The aim is to find, among 12 crystals of space group P2/m, a crystal whose density is 5.67 g/cm³ within 0.10 g/cm³. We use PBE+D3(BJ) in VASP and calculate one candidate at a time.

For guidance, the table below gives the known mean atomic mass of each candidate.

```
candidate	mean atomic mass (u)
VSnTe4	113.34
CuAu3Sn4	141.16
NbSnTe4	120.34
Sb4Te5Se	120.40
ScTaSb2Cl2	90.05
TaSnTe4	135.01
CaCdBr4	78.68
Bi2Se2S	121.59
HfNbSe4	97.88
HfNbS4	66.61
CuBiH4O4	34.06
TaPtSe4	115.32
```

Earlier work on crystals of space group P2/m shows that their densities mostly grow with their mean atomic masses, so the mean atomic mass of a candidate is a fair guide to its density.

1. The first candidate is Bi2Se2S, and its density comes out as 7.37 g/cm³.
2. We need a lower value, so we choose ScTaSb2Cl2 with its lower mean atomic mass of 90.05 u. It gives 6.52 g/cm³.
3. Linear estimation from the last two results points to a mean atomic mass of about 58.51 u. Next is HfNbS4, closest at 66.61 u, giving 5.62 g/cm³.

This is the crystal we were after, which ends the search after three runs.